**Finding the pressure that gives Fe2Co3Au3 (Pmmm) a target lattice parameter b**

Question: at which pressure does the lattice parameter b of Fe2Co3Au3 (Pmmm) reach 3.8169 Å, within 0.0080 Å? Calculations with PET-OMat-S in UPET answer it. Runs are possible only at 0, 4, 8 and 16 GPa.

A first run at 0 GPa yields 3.8395 Å. The value so far is too high. Since pressure usually shortens the lattice parameters, the next run uses 4 GPa, which gives 3.8117 Å.

The run at 4 GPa gives 3.8117 Å, which meets the target of 3.8169 Å. By interpolation between runs, the value 3.8169 Å falls at about 3.25 GPa.